### Tuning the minimum direct gap of CaO (rock salt) by biaxial strain in the (110) plane

The question is which biaxial strain in the (110) plane brings the minimum direct gap of CaO (rock salt) to 3.765 eV, with a tolerance of 0.010 eV. It is answered with rVV10 calculations in the unnamed plane-wave code. Only the following settings can be computed: -3.6, -2.4, -1.2 and 0 %.

At 0 %, the first calculation gives 3.968 eV. The first run used the setting at one end of the range. Its value was too high. Only settings on one side are left, so −1.2 % is next. It gives 3.909 eV. Fitting a straight line to the last two results puts the target near −4.1 %. The run is made at −3.6 %, the nearest available setting, giving 3.766 eV. This meets the target within the tolerance. The search ends after three runs.